The question here: at what biaxial strain in the (001) plane does the mean nearest-neighbour distance of MnPS3 (C2/m) reach 2.142 Å, within 0.001 Å? We answer it with rev-vdW-DF2 calculations in VASP. Calculations can be done at -1, 0, +1 and +2 % and at no other settings.

We start at 0 % and get 2.149 Å. We are too high at the moment. Recall that stretching a crystal usually moves its atoms apart. Following that, we try -1 % next, which gives 2.143 Å. This is within the tolerance, and no further runs are needed.